Calculations with PBEsol in VASP 6.6.1 were used to find at which biaxial strain in the (0001) plane the mean nearest-neighbour distance of ZnCO3 (R-3c) came to 1.461 Å, within 0.001 Å. The settings open to the runs were limited to 0, +0.75, +1.5 and +2.25 %.

The starting point was 0 %, where the value came out as 1.456 Å.

At this point the result was too low. It is known that stretching a crystal usually moves its atoms apart, so the search moved to +0.75 %. This gave 1.459 Å.

From the last two runs, a linear estimate placed the target near +1.25 %. The closest setting that could be used was +1.5 %, where the value was 1.461 Å.

The result matched the target of 1.461 Å within the tolerance, and no further runs were made.